The question is which of 8 crystals that contain magnesium has a minimum direct gap of 4.8 eV, within 0.1 eV. We calculate the minimum direct gap with LDA+U in SIESTA, one candidate at a time.

For each candidate the mean atomic mass is already available, as listed below.

| candidate | mean atomic mass (u) |
|---|---|
| MgF2 (rutile) | 20.8 |
| MgTaVO6 (Cm) | 39.1 |
| MgVSbO6 (Cm) | 32.6 |
| MgNbVO6 (Cm) | 29.3 |
| MgTiO3 (R3c) | 24.0 |
| Mg2CrMoO8 (Amm2) | 27.0 |
| MgO (rock salt) | 20.2 |
| CaMgC2O6 (R-3) | 18.4 |

Earlier results for crystals that contain magnesium show that those with a higher mean atomic mass mostly have a smaller minimum direct gap. That gives us a way to choose the next candidate.

First we calculate CaMgC2O6. The result is 5.3 eV. Too high. We go to a higher mean atomic mass and take MgO, whose mean atomic mass is 20.2 u. That gives 4.8 eV. Since the result is within the tolerance of the target value, this is the crystal we wanted.